Tuning the density of GaInN2 (P-4m2) by strain along [100] under uniaxial stress

This search determines the strain along [100] under uniaxial stress that gives GaInN2 (P-4m2) a density of 6.434 g/cm³ within 0.007 g/cm³. Each run is a PET-OMat-S calculation in UPET 0.3.1. Only the following settings can be computed: -2, -1, 0, +1 and +2 %.

The initial run is at +1 %. It gives 6.357 g/cm³. So far the result is too low. It is known that stretching a crystal usually lowers its density. This points to 0 % as the next setting, and it gives 6.389 g/cm³. A linear estimate based on the last two runs gives roughly -1.4 %. The next run uses -1 %, nearest to that, and yields 6.420 g/cm³. The last step went the right way but not far enough, so the next run is at -2 %. It gives 6.454 g/cm³. No setting meets the target. -2 % and -1 % are neighbouring settings whose results bracket 6.434 g/cm³, but neither lies within the tolerance. The closer one is -1 %, with 6.420 g/cm³. A straight line between the two results reaches 6.434 g/cm³ at about -1.4 %.